The aim is to find, among 9 crystals that contain fluorine, one with an electronic permittivity of 5.9 within 0.1. Candidates are calculated one by one using LDA in VASP. The minimum direct gap of each candidate is known from earlier calculations and is listed below.

| candidate | minimum direct gap (eV) |
|---|---|
| Sr2CaF6 (P-3m1) | 7.033 |
| BaAgTeF (P4/nmm) | 1.591 |
| NaBiF4 (R-3m) | 4.444 |
| BaLiTeF (P4/nmm) | 2.496 |
| GeF2 (fluorite) | 4.051 |
| CaClF (P4/nmm) | 5.334 |
| RbF (rock salt) | 5.904 |
| LiBiF4 (R-3m) | 4.200 |
| SrF2 (fluorite) | 6.992 |

The choice of candidate is guided by earlier results for crystals that contain fluorine: in these, the minimum direct gap and electronic permittivity mostly move in opposite directions, so a larger minimum direct gap points to a lower electronic permittivity.

1. The search starts with NaBiF4. Its electronic permittivity comes out at 2.8.
2. The last result is short of the target, so the search moves to BaAgTeF, which has a smaller minimum direct gap (1.591 eV). It returns 6.8.
3. A linear estimate from the last two results suggests a minimum direct gap of roughly 2.233 eV. The nearest remaining candidate is BaLiTeF, at 2.496 eV, which yields 4.9.

After three runs, the workflow stops without finding a suitable crystal. The rule that guided the search, taken together with the values obtained, places the required minimum direct gap between 1.591 eV and 2.496 eV. No untried candidate lies within that interval. The nearest value came from BaAgTeF, with 6.8.